We want to find, among 11 crystals of space group P3m1, a crystal with an effective hole mass of 1.72 mₑ, allowing 0.06 mₑ either way. The effective hole mass is calculated one candidate after another with r2SCAN+rVV10 in the unnamed code. We start from what earlier calculations have already established, namely the minimum direct gap of each candidate, given in the table that follows.

| candidate | minimum direct gap (eV) |
|---|---|
| Al8Te2Se3S3 | 1.8 |
| ScAgS2 | 2.3 |
| Zn2Cd2SeS3 | 1.3 |
| In4Se3S | 0.9 |
| MgHfGe2O5 | 1.5 |
| Al4Se3S | 2.7 |
| GaB2SbAs2 | 0.5 |
| YGaP2 | 1.4 |
| Zn5CdTe3Se3 | 0.5 |
| ZrSi3O8 | 4.9 |
| SnPBr | 1.4 |

Among crystals of space group P3m1, earlier results show that a larger minimum direct gap mostly goes with a larger effective hole mass. This trend helps us decide which candidate to try next.

1. First we calculate ScAgS2 and obtain an effective hole mass of 0.47 mₑ.
2. Since the result is too low, we choose Al4Se3S, whose minimum direct gap of 2.7 eV is larger. The calculation gives 0.54 mₑ.
3. That falls short, so we pick a candidate with a larger minimum direct gap, namely ZrSi3O8 (4.9 eV), which yields 1.68 mₑ.

We have therefore found the crystal we were looking for, after three runs in total.